This search varies the strain along [11-20] under uniaxial stress for MgGePN (P3m1). The target volume per atom is 16.63 Å³, within 0.01 Å³. Each run is a calculation with PBEsol in the unnamed plane-wave code. Only the settings -1, 0, +1 and +2 % can be computed.

The search starts at 0 %. The result is 16.73 Å³.

Result so far: too high. From physics, stretching a crystal usually gives it more volume. The search therefore continues with -1 %, which gives 16.63 Å³.

This lies within the tolerance. The search is complete after two runs.